The task is to find a biaxial strain in the (010) plane for Si5GeN8 (Pm). At that biaxial strain in the (010) plane, the volume per atom should be 10.544 Å³, within 0.040 Å³. Calculations with PBEsol in VASP answer this. The settings at which a calculation may be performed are restricted to -1.5, 0, +1.5 and +3 %.

Start at +1.5 %. The result is 11.037 Å³. So far the result was too high. It is known that stretching a crystal usually gives it more volume. That pointed to 0 % as the next setting. The run gave 10.773 Å³. A straight line through the last two runs reaches the target at about −1.3 %. The nearest available setting is −1.5 %. It gives 10.528 Å³. This is within the tolerance. The search ends here.

Below is a summary of all runs. They follow the order in which they were carried out.

| strain (%) | volume per atom (Å³) |
|---|---|
| 1.5 | 11.037 |
| 0 | 10.773 |
| −1.5 | 10.528 |